We look for the biaxial strain in the (0001) plane that brings the density of W2Mo2Te5Se3 (P3m1) to 8.86 g/cm³, allowing a deviation of 0.03 g/cm³. Each run uses rev-vdW-DF2 in VASP 6.6.1. We are restricted to runs at -4.5, -3, -1.5 and 0 %.

The first run, at -1.5 %, gives 8.66 g/cm³.

It is known that stretching a crystal usually lowers its density. Since the value so far is too low, this points the search toward -4.5 %, and that setting gives 9.07 g/cm³.

The linear estimate from the last two runs is about -3.0 %. The closest setting we can use is -3 %, and there the result is 8.86 g/cm³.

Since this value lies within the tolerance, no further run is needed.